To locate the pressure at which GaInSeS (P3m1) attains a mean nearest-neighbour distance of 2.5031 Å within 0.0020 Å, we performed PBE+D3(BJ) calculations in GPAW at several settings. Within the present set of calculations, the setting can take only the values 0, 1, 2, 3 and 4 GPa, and values in between are not accessible.

The first run, at 0 GPa, gives 2.5092 Å. As the current result is too high and pressure usually brings the atoms closer together, the search continues on the side this indicates, with 1 GPa. That run gives 2.4986 Å. No available setting meets the tolerance. The target of 2.5031 Å lies between the results for the neighbouring settings 0 GPa and 1 GPa, but neither comes close enough. The closer of the two is 1 GPa, with 2.4986 Å, and a straight line between the two results reaches the target at about 0.6 GPa.